The question is which of 12 crystals of space group P-4m2 has a density of 5.503 g/cm³, within 0.200 g/cm³. I calculated the density one candidate at a time with PET-OMAD-S in UPET.

Here are the candidates with their known mean atomic mass:

| candidate | mean atomic mass (u) |
|---|---|
| LuMgAlC2 | 50 |
| ZnPbTe2 | 132 |
| HfGe2Pb | 133 |
| CsKNa2Se2 | 63 |
| Mg4Te3Se | 70 |
| InB3P4 | 34 |
| NbVFe2Sb2 | 83 |
| AlGa2AsN4 | 37 |
| LuYPt2Sb2 | 150 |
| NbBiO4 | 61 |
| SiSnC2 | 43 |
| SiGe2C | 46 |

In earlier results for crystals of space group P-4m2, the ones with a higher mean atomic mass mostly had a higher density, which is what I used here.

I began with InB3P4. Its density comes out at 3.947 g/cm³.

That is too low. The next candidate has a higher mean atomic mass. It is NbBiO4, at 61 u, and it gives 8.315 g/cm³.

Fitting a straight line to the last two results, the target should be at a mean atomic mass of roughly 44 u. The closest remaining candidate is SiSnC2 (43 u), which gives 5.505 g/cm³.

So this is the crystal I was looking for.